Which biaxial strain in the (010) plane brings the in-plane stress of Si3Ge4Sn (Amm2) to 1.5 GPa, give or take 0.3 GPa? The answer comes from MACE-MPA-0 calculations in MACE 0.3.16. At present, the runs are limited to -2.4, -1.2, +1.2 and +2.4 %.

At +2.4 %, the starting run gives 2.6 GPa. It is known that more stretching needs more tensile stress. With the current value too high, the next setting is -1.2 %, and it gives -1.5 GPa. A straight line through the last two runs reaches the target at about +1.4 %. The nearest available setting is +1.2 %, which gives 1.4 GPa. That result is close enough to 1.5 GPa, and the search stops after three runs.